# Screening of crystals that contain lithium for a given band gap

Candidates are taken from 11 crystals that contain lithium and calculated one by one with CP2K at the PBE+D4 level, until one has a band gap within 0.30 eV of 4.37 eV. Structure relaxation was carried out with PBEsol prior to the calculations reported here. The candidates and their known mean atomic mass:

```
candidate  structure  mean atomic mass (u)
LiBTeS          Pmm2                    44
NaLi2F3       P2_1/m                    16
LiAuAsCl        Pmmn                    79
Li2HIO          Pnma                    32
LiAg7O4         C2/m                    69
NaLiSe2     P6_3/mmc                    47
Cs2LiSbI6      Fm-3m                   116
LiCu7O4         C2/m                    43
LiAu7O4         C2/m                   121
NaLiCl2         Amm2                    25
NaLi2F3        P-3m1                    16
```

The choice of the next candidate follows a trend seen in earlier results for crystals that contain lithium: a higher mean atomic mass mostly comes with a smaller band gap.

Candidate 1: LiAu7O4, result 0.41 eV. This is too low, so a crystal with a lower mean atomic mass is next: LiAg7O4, with 69 u. It gives 0.47 eV. Too low. Next candidate with a lower mean atomic mass: NaLiCl2 (25 u), result 4.96 eV. Fitting a straight line to the last two points gives a mean atomic mass of about 31 u. Li2HIO, at 32 u, is the nearest match left. It yields 4.46 eV. The crystal sought has been found, after four runs.